## Target distance to the site's neighbours for TiO2 (I4_1/amd): search over the share of Ti replaced by Pd

This page records a search for the share of Ti replaced by Pd that gives TiO2 (I4_1/amd) a distance to the site's neighbours of 1.9813 Å, within 0.0004 Å. All runs were made with r2SCAN in the unnamed code. The runs are restricted to 0, 5.56, 10 and 25 %.

A starting run at 10 % yields 1.9823 Å. The result is too high, and the direction cannot be told from a single run. At 0 %, 1.9507 Å is then found. Between 0 % and 10 % the target is crossed, so 5.56 % is calculated next, with 1.9813 Å as the result. The result lies close enough to the target, and no further runs are needed. In total, three runs were made.

A complete list of the runs described above is given in the following table, in order of execution.

| share replaced (%) | mean distance to neighbours (Å) |
|---|---|
| 10 | 1.9823 |
| 0 | 1.9507 |
| 5.56 | 1.9813 |